For MgScGe2 (Amm2), the biaxial strain in the (001) plane is varied until the mean nearest-neighbour distance reaches 2.6706 Å within 0.0005 Å. Each run is a PET-OMAD-S calculation in UPET. At present, the runs are limited to -1.6, -0.8, 0, +0.8 and +1.6 %.

At -0.8 %, the starting run gives 2.6656 Å. So far the result is too low, and stretching a crystal usually moves its atoms apart. This points to 0 % as the next setting. It gives 2.6689 Å. Since the direction was right but the step too small, +0.8 % comes next, with 2.6704 Å. This meets the target: at +0.8 % the value is 2.6704 Å, close enough to 2.6706 Å, after three runs in all.